For TaNbCN (P4/mmm), the strain normal to the plane should come to -1.7 %, within 0.2 %, and the task is to find the biaxial strain in the (100) plane that does this. Calculations are made with BLYP in VASP 6.6.1. For reference, the settings that can be run are -2.4, -1.2, +1.2 and +2.4 %. Values in between cannot be computed directly.

At -1.2 % the result is 1.0 %. So far the result is too high. It is known that a crystal that is stretched in a plane usually gets thinner across it. That points to +1.2 % as the next setting, and it gives -0.8 %. A straight line through the last two runs reaches the target at about +2.4 %. The nearest available setting is +2.4 %, which gives -1.6 %. The target of -1.7 % is now met within the tolerance, so the search ends after three runs.

The runs described so far are listed below in the order in which they were done.

```
strain (%)  normal strain (%)
-1.2                      1.0
1.2                      -0.8
2.4                      -1.6
```